We searched for the strain along [001] under uniaxial stress that brings the transverse strain of Ge5C3 (P-43m) to 0.57 % within 0.05 %, using PBE in GPAW 26.7.0. The calculations are limited to -2, -1, +1 and +2 %.

Starting at +1 %, we obtain -0.26 %. -2 % is run next, because the value is too low and a crystal that is stretched in one direction usually shrinks across it. It gives 0.55 %. The target, 0.57 %, is met within tolerance, and the search ends.